Which of these 12 crystals that contain magnesium has a formation energy of -2.48 eV/atom, to within 0.10 eV/atom? To find out, we calculate the formation energy for one candidate at a time, using PBEsol in VASP.

The following table gives one value per candidate: its volume per atom, as found in earlier calculations.

| candidate | structure | volume per atom (Å³) |
|---|---|---|
| Mg3Cu2Ag3 | C222 | 15.944 |
| LuMgScO4 | I4mm | 11.005 |
| Mg3Sc | Imm2 | 22.888 |
| Mg3Al2O6 | R3m | 10.508 |
| K2BaMgP2O8 | P-3m1 | 13.070 |
| Mg5Zn2O7 | R-3m | 9.452 |
| MgTc4O8 | R-3m | 10.825 |
| Cs2Mg2I3Cl3 | Pm | 34.704 |
| Li3Mg5 | Im-3m | 20.607 |
| Mg2AlCuTe4 | I-42m | 30.013 |
| MgGeO2 | Pmn2_1 | 15.611 |
| MgBeCd2S4 | P3m1 | 21.551 |

Earlier results for crystals that contain magnesium show that those with a larger volume per atom mostly have a higher formation energy as well. We can use this to guide our choice among the candidates.

1. To begin, we calculate Cs2Mg2I3Cl3 and obtain a formation energy of -1.74 eV/atom.
2. To bring the value down, a crystal with a smaller volume per atom is needed. Mg2AlCuTe4, with a volume per atom of 30.013 Å³, gives -0.53 eV/atom.
3. Against our expectation, Mg2AlCuTe4 lands further from the target. This reminds us that the volume per atom is not the whole story. We carry on with the search. To bring the value down, a crystal with a smaller volume per atom is needed. Mg3Cu2Ag3, with a volume per atom of 15.944 Å³, gives -0.10 eV/atom.
4. The result for Mg3Cu2Ag3 moved away from the target, against the rule of thumb. So the volume per atom is not all that matters here. We continue the search. Since the value exceeds the target, the next candidate should have a smaller volume per atom. The calculation for Mg5Zn2O7, whose volume per atom is 9.452 Å³, gives -2.41 eV/atom.

That is within the tolerance, which means we have found the crystal we wanted.